Finding a crystal with a set maximum zone-centre phonon frequency without LO shift among crystals of three elements

The question was which of 12 crystals of three elements has a maximum zone-centre phonon frequency without LO shift of 247.7 cm⁻¹, within 10.0 cm⁻¹. We calculated the maximum zone-centre phonon frequency without LO shift for one candidate at a time with WC in Quantum ESPRESSO 7.5.

Each candidate's mean nearest-neighbour distance had been calculated earlier. These values are given below.

```
candidate         structure  mean nearest-neighbour distance (Å)
NaLiCl2              P4/mmm                               2.7030
Al2SbAs              P4/mmm                               2.7478
LiMgP          half-Heusler                               2.5973
Ca3PbO                Pm-3m                               2.5983
TaFeSb         half-Heusler                               2.5530
Ca3SiO                Pm-3m                               2.5227
TiGeO3     cubic perovskite                               2.0806
YScN2                P4/mmm                               2.3392
TaAlRu2             Heusler                               2.6586
LiCdP          half-Heusler                               2.6210
ZrFe2Sn             Heusler                               2.6695
KGaIn2                F-43m                               3.2132
```

The choice followed earlier results for crystals of three elements, in which a larger mean nearest-neighbour distance was mostly accompanied by a lower maximum zone-centre phonon frequency without LO shift.

We started with Ca3PbO, which gave 286.3 cm⁻¹.

This was too high, so a crystal with a larger mean nearest-neighbour distance came next: ZrFe2Sn, whose mean nearest-neighbour distance is 2.6695 Å. It gave 242.2 cm⁻¹.

That matched the target of 247.7 cm⁻¹, and no further crystals were checked.